Using MACE-MPA-0 in MACE, we calculate the longitudinal speed of sound of 11 crystals of space group R-3m that contain oxygen in sequence until one reaches 3.6 km/s within 0.1 km/s.

The mean atomic mass of each candidate is already known and listed below.

```
candidate	mean atomic mass (u)
CsBiO2	93.5
LuSiO	73.0
NaBiO2	66.0
Mg4SnO5	29.6
Ti3Cd2O8	38.2
Li2NbCr3O8	27.9
HgPb2B2O6	66.6
KBiO2	70.0
RbBiO2	81.6
AlAuO2	64.0
Sn2SO3	52.9
```

The choice of the next candidate follows a trend seen in earlier results for crystals of space group R-3m that contain oxygen: a higher mean atomic mass mostly accompanies a lower longitudinal speed of sound. For NaBiO2, the first candidate, the longitudinal speed of sound comes out as 3.8 km/s. This is too high, so a crystal with a higher mean atomic mass follows: KBiO2, with 70.0 u. It gives 4.2 km/s. The rule of thumb fails for KBiO2, whose result moved away from the target. The mean atomic mass alone does not decide the outcome. To lower the result, the search moves to a higher mean atomic mass with RbBiO2 (81.6 u), which gives 4.0 km/s. Too high: the next candidate needs a higher mean atomic mass. CsBiO2, at 93.5 u, yields 3.7 km/s. After four runs, this crystal is identified as the one sought.